## Finding the biaxial strain in the (001) plane that gives HfWO4 (Pmn2_1) a chosen mean nearest-neighbour distance

Which biaxial strain in the (001) plane gives HfWO4 (Pmn2_1) a mean nearest-neighbour distance of 2.0312 Å, within 0.0008 Å? To find out, we calculate the mean nearest-neighbour distance with PBE in the unnamed plane-wave code at several settings. Only the settings -1.2, 0, +1.2 and +2.4 % are open to calculation, and no values in between can be tried.

Our first calculation is made at 0 %. It gives 2.0212 Å. So far the value is too low. Physics gives a clear hint here: stretching a crystal usually moves its atoms apart. Following that hint, we move to +2.4 % and obtain 2.0315 Å. This is within the tolerance, and the search ends here after two runs.